# A target effective electron mass among sheets that contain tin

Target: an effective electron mass of 0.301 mₑ, within 0.020 mₑ, among 12 sheets that contain tin. Candidates were calculated one by one with LDA in VASP. Earlier calculations give the minimum direct gap of each candidate:

| candidate | minimum direct gap (eV) |
|---|---|
| ZrSnO4 | 3.1 |
| Sc2SnTe4 | 0.8 |
| SnBiSbTe4 | 0.8 |
| Ba2GeSnSe4 | 0.5 |
| PtSnS4 | 1.7 |
| SnSe2 | 1.1 |
| PtSnSe4 | 1.2 |
| SnBi2Te4 | 0.9 |
| SnO2 | 3.5 |
| ScSnSbTe4 | 0.5 |
| Ba2GeSnS4 | 0.6 |
| MgSnP2S6 | 2.2 |

Among earlier results for sheets that contain tin, those with a larger minimum direct gap mostly have a larger effective electron mass, which guides the choice here.

Starting with ZrSnO4, we obtain 0.359 mₑ. The result is above the target, so we moved to MgSnP2S6, whose minimum direct gap is smaller at 2.2 eV. It gives 0.715 mₑ. With MgSnP2S6 the result drifted away from the target, against expectation from the minimum direct gap. So the minimum direct gap is not all that counts, and we went on. Since the value exceeds the target, we move to a smaller minimum direct gap and take Ba2GeSnSe4, whose minimum direct gap is 0.5 eV. The result is 0.266 mₑ. A straight line through the last two results puts the target at a minimum direct gap of about 0.6 eV. Of those left, Ba2GeSnS4 comes nearest (0.6 eV), and it gives 0.287 mₑ. This meets the target of 0.301 mₑ, so it is the crystal in question.